Calculations with SevenNet-0 in SevenNet 0.13.0 were used to find the strain along [001] under uniaxial stress giving FeNi3 (Cu3Au type) a mean nearest-neighbour distance of 2.4828 Å, within 0.0008 Å. Runs were possible only at the following settings: 0, +0.5, +1 and +1.5 %.

A first run at +0.5 % gave 2.4939 Å. The value was too high. With only one run, the direction was unknown, so a second run followed at +1.5 %, giving 2.4830 Å. The value lay within the tolerance, which ended the search.